The question is which share of Sr replaced by Ca brings the density of Sr2LiPt (Cm) to 4.45 g/cm³, within 0.03 g/cm³. Calculations with HSE06 in the unnamed code answer it. The set of possible settings is limited to 0, 33.3, 50, 83.3 and 100 %.

Run one is at 100 %. It gives 4.17 g/cm³. The first setting lay at the edge of the range. The resulting value was too low. The search could only continue in one direction. It continued with 50 %. The value there is 4.46 g/cm³. This matches the target within the tolerance. The search ends here.